Which of 11 point defects in crystals that contain boron has a substitution energy within 0.2 eV of 2.4 eV? Candidates are calculated one by one with MACE-MPA-0 in MACE. The change in volume per atom of each candidate is known from earlier calculations and is listed below.

```
candidate,crystal structure,defect,change in volume (%)
FeNiB2,Amm2,"Co-doped, cell of 24 atoms",-0.03
BN,zinc blende,"In-doped, cell of 54 atoms",4.48
AlBN2,R3m,"C-doped, cell of 32 atoms",1.01
GaB2P3,I-4m2,"Si-doped, cell of 30 atoms",0.07
BAs,wurtzite,"S-doped, −2% biaxial strain in the (0001) plane, cell of 36 atoms",-0.20
V3B2,P4/mbm,"Ti-doped, cell of 30 atoms",0.74
TaFeB,P-62m,"P-doped, cell of 27 atoms",1.78
Th3B2C3,P2/m,"Ga-doped, cell of 32 atoms",1.41
GaBN2,P3m1,"Sn-doped, cell of 48 atoms",1.41
B3SbAs2,Imm2,"Ge-doped, cell of 30 atoms",0.16
MgTiB2O6,R-3,"Bi-doped, cell of 40 atoms",5.53
```

Among point defects in crystals that contain boron, a larger change in volume per atom has mostly gone with a higher substitution energy in earlier results. The choice of candidates follows this trend.

The first candidate is Ge-doped B3SbAs2, with a substitution energy of 0.7 eV.

Below target. Next is C-doped AlBN2, chosen for its larger change in volume per atom (1.01 %), with the result 2.3 eV.

This is within the tolerance. The search ends after two runs with this crystal.